A search among crystals that contain molybdenum for a prescribed maximum zone-centre phonon frequency without LO shift

The question addressed is which of 11 crystals that contain molybdenum reaches a maximum zone-centre phonon frequency without LO shift of 445 cm⁻¹, within 20 cm⁻¹. The maximum zone-centre phonon frequency without LO shift is obtained candidate by candidate from PET-OMAD-S calculations in UPET.

The candidates and their mean nearest-neighbour distance, as known from earlier calculations, are given in the table below.

<table>
<tr><th>candidate</th><th>mean nearest-neighbour distance (Å)</th></tr>
<tr><td>W3Mo5N8 (Cm)</td><td>2.156</td></tr>
<tr><td>HfMoO4F2 (Pmmm)</td><td>1.914</td></tr>
<tr><td>WMoS6 (P4mm)</td><td>2.206</td></tr>
<tr><td>WMoSi3Ge (Amm2)</td><td>2.604</td></tr>
<tr><td>Zr3MoN4 (P-6m2)</td><td>2.207</td></tr>
<tr><td>TiMoS4 (Cmmm)</td><td>2.355</td></tr>
<tr><td>InMo3Se3 (P6_3/m)</td><td>2.696</td></tr>
<tr><td>ZrMo3N4 (P-3m1)</td><td>2.169</td></tr>
<tr><td>AgMo3 (Cu3Au type)</td><td>2.791</td></tr>
<tr><td>HfMo3N4 (P-3m1)</td><td>2.176</td></tr>
<tr><td>Mo2Si3Ge (Amm2)</td><td>2.601</td></tr>
</table>

Earlier results for crystals that contain molybdenum show that those with a larger mean nearest-neighbour distance mostly have a lower maximum zone-centre phonon frequency without LO shift. This guides the choice of candidates. HfMo3N4 is calculated first. Its maximum zone-centre phonon frequency without LO shift is 599 cm⁻¹. This is too high, so a crystal with a larger mean nearest-neighbour distance is taken next. The choice is TiMoS4, with a mean nearest-neighbour distance of 2.355 Å, and it gives 434 cm⁻¹. The search among the crystals is therefore complete, with this crystal meeting the target of 445 cm⁻¹.